**Choosing the biaxial strain in the (0001) plane that gives AlInAs2 (R3m) a wanted density**

The question here is at which biaxial strain in the (0001) plane the density of AlInAs2 (R3m) reaches 4.63 g/cm³, within 0.01 g/cm³, and we answer it with PBEsol calculations in VASP 6.6.1. Keep in mind, though, that runs are possible at -1, 0, +1 and +2 % and nowhere in between.

Our opening run at 0 % yields 4.76 g/cm³. The value so far is too high, and since stretching a crystal usually lowers its density, the next setting to try is +2 %, which gives 4.62 g/cm³. That result is within the tolerance, and the search ends. Between the runs, an interpolation puts the exact value of 4.63 g/cm³ at about +1.86 %.